This section determines the share of Te replaced by Se at which CdTe (zinc blende) has a density of 5.74 g/cm³, within 0.01 g/cm³, using PET-MAD-S 1.6+D3(BJ) in UPET 0.3.1. Calculations can only be run at 0, 25, 50, 75 and 100 %.

The search begins at 100 %, which gives 5.60 g/cm³. Because the opening run already used the outermost setting and came out too low, the search could move in one direction only. The next run used 50 %, with the result 5.70 g/cm³. A straight line through the last two runs reaches the target at about 30 %. The nearest available setting is 25 %, which gives 5.74 g/cm³. With this, the search is complete after three runs.